### The isotropic strain at which ZrC (rock salt) reaches a given volume per atom

We seek the isotropic strain at which ZrC (rock salt) has a volume per atom of 13.28 Å³, to within 0.08 Å³, and determine it with PBE calculations in the unnamed code. Only a discrete set of settings can be examined here, namely -3, -2.5, -2, -1.5, -1, -0.5, 0, +0.5, +1, +1.5, +2, +2.5 and +3 %.

The first run, at +2 %, gives 13.85 Å³. The value so far is too high. Since a stretched lattice has more volume per atom, the next setting lies on the side that corrects this, and it is +1.5 %. It gives 13.65 Å³. A straight line through the last two points meets the target at about +0.57 %. The nearest available setting, +0.5 %, yields 13.25 Å³. With this result inside the tolerance, the search is complete. It took three runs.